# Matching a given formation energy among crystals that contain potassium

The formation energy of 12 crystals that contain potassium is calculated one candidate at a time, with PBEsol in SIESTA, until one comes within 0.1000 eV/atom of -2.6989 eV/atom. The table below lists the mean nearest-neighbour distance of each candidate as obtained in earlier calculations.

```
candidate          mean nearest-neighbour distance (Å)
KS (P6_3/mmc)                                     3.12
KLaSn2O6 (I-42m)                                  2.18
K4NiPdAs4 (C2/m)                                  2.73
K2MgZnF6 (Fm-3m)                                  2.17
KCrS2 (R-3m)                                      2.58
KAlF4 (P4/mbm)                                    1.98
K2NaNb3O9 (P3m1)                                  2.07
K4As3 (Cmcm)                                      2.99
K4P3 (Cmcm)                                       2.83
K2AgAs (P6_3/mmc)                                 3.05
KScHf2O6 (I-42m)                                  2.14
KH2N (I-4)                                        1.48
```

Earlier results for crystals that contain potassium show that a larger mean nearest-neighbour distance mostly goes with a higher formation energy. This tendency guided the choice of candidates.

The first calculation, for KAlF4, yields a formation energy of -3.4311 eV/atom.

The value falls short of the target. The next candidate therefore has a larger mean nearest-neighbour distance: KLaSn2O6, at 2.18 Å, which gives -2.2531 eV/atom.

The straight line through the two latest results indicates a mean nearest-neighbour distance of about 2.10 Å. Among those left, K2NaNb3O9, at 2.07 Å, is nearest. It yields -2.6623 eV/atom.

As the result lies within the tolerance, the search ended with this crystal.